A search over crystals of space group P-3m1 for a target volume per atom

The goal is a volume per atom of 16.6 Å³, within 0.6 Å³. The candidates are 11 crystals of space group P-3m1. We compute them one by one using CHGNet 0.3.0 in the chgnet package.

For each candidate, the mean atomic mass is already known. Here it is:

| candidate | mean atomic mass (u) |
|---|---|
| La2O3 | 65 |
| Ga3InCu4O8 | 44 |
| Co2PdSi6 | 44 |
| Fe2Ni | 57 |
| Y2O3 | 45 |
| Sc2O3 | 28 |
| Zn2CdSb2 | 97 |
| Rb2SnF6 | 45 |
| VMoN2 | 44 |
| Pb3Te2Se | 159 |
| MnFeTe2 | 91 |

Earlier results for crystals of space group P-3m1 show a trend. Those with a higher mean atomic mass mostly have a larger volume per atom. We use this to guide the choice. We start with Fe2Ni. The result is 11.5 Å³. The result is too low, so the next mean atomic mass should be higher. MnFeTe2 has 91 u. It gives 19.7 Å³. Draw a straight line through the last two results. It puts the target at a mean atomic mass of about 78 u. Of the crystals left, La2O3 comes nearest, at 65 u. It gives 16.7 Å³. That is close enough to the target. This crystal is the one, and it took three runs to find.